Search for a target minimum optical phonon frequency among crystals of space group Cm that contain phosphorus

This record addresses the following question: which of 10 crystals of space group Cm that contain phosphorus has a minimum optical phonon frequency of 30.33 cm⁻¹, within 2.00 cm⁻¹? The minimum optical phonon frequency is calculated for one candidate at a time with PET-OMat-S in UPET.

The table below lists, for each candidate, the bulk modulus obtained in earlier calculations.

| candidate | bulk modulus (GPa) |
|---|---|
| InB5P6 | 122 |
| Ga5As2P3 | 68 |
| Al2In4Sb3P3 | 50 |
| In4SbPN2 | 61 |
| Al3Ga3As4P2 | 68 |
| Al5InP6 | 78 |
| In5Sb2AsP2 | 46 |
| Nb2W2As3P5 | 139 |
| AlGaInP3 | 72 |
| AlGa3Au2P6 | 71 |

In earlier results for crystals of space group Cm that contain phosphorus, the minimum optical phonon frequency was mostly higher when the bulk modulus was higher. This tendency is used to select among the candidates. Calculated first, Ga5As2P3 has a minimum optical phonon frequency of 67.49 cm⁻¹. The value is above the target. Next comes a crystal with a lower bulk modulus: Al2In4Sb3P3, at 50 GPa. Its result is 31.42 cm⁻¹. This crystal is the one that was sought, and the search ends here.